For Li3Bi (P6_3/mmc), the strain along [0001] under uniaxial stress giving a density of 4.515 g/cm³ (within 0.007 g/cm³) is determined by PBE calculations in SIESTA 5.4.2. Only the settings -2.4, -1.6, -0.8 and 0 % are accessible to the calculations.

The run at 0 % comes first and gives 4.431 g/cm³. The current value is too low, and stretching a crystal usually lowers its density. The search therefore moves to -1.6 %, which yields 4.500 g/cm³. The direction was right, the step too short. A run further on, at -2.4 %, gives 4.535 g/cm³. None of the available settings meets the target. The results for -2.4 % and -1.6 %, which are neighbours, enclose 4.515 g/cm³ but both lie outside the tolerance. Of the two, -1.6 % is closer, with 4.500 g/cm³. Linear interpolation gives an estimate of about -1.94 %.